### Target volume per atom of ZnAlSbTe (R3m) and the corresponding strain along [1-100] under uniaxial stress

The question is at which strain along [1-100] under uniaxial stress the volume per atom of ZnAlSbTe (R3m) comes to 30.03 Å³, within 0.03 Å³. It was answered by calculations with PET-OMat-S using UPET. The settings available for the runs are limited to -2, -1, 0, +1 and +2 %.

The first run, at 0 %, gave 29.90 Å³.

Because stretching a crystal usually gives it more volume, a value that is too low indicates on which side the next setting should lie. Accordingly, +2 % was tried, with a result of 30.20 Å³.

According to a straight line through the two latest results, the target lies at about +0.9 %. At +1 %, the nearest possible setting, 30.05 Å³ was obtained.

This result is within the tolerance, so the search was concluded.